TaWTe2Se2 (P-6m2): setting the mean nearest-neighbour distance by changing the strain along [1-100] under uniaxial stress

For TaWTe2Se2 (P-6m2), the strain along [1-100] under uniaxial stress is changed until the mean nearest-neighbour distance is 2.652 Å, within 0.001 Å. All runs are done with rev-vdW-DF2 in VASP 6.6.1. Only the values -3, -2, -1 and 0 % can be sampled in the calculations.

The search begins at 0 %, which gives 2.673 Å. The value so far is too high. We know that stretching a crystal usually moves its atoms apart. The next run therefore used -2 %. It gave 2.659 Å. A straight line through the last two runs reaches the target at about -3.0 %. The nearest available setting is -3 %, which gives 2.652 Å. This is within the tolerance of the target. The search ends here.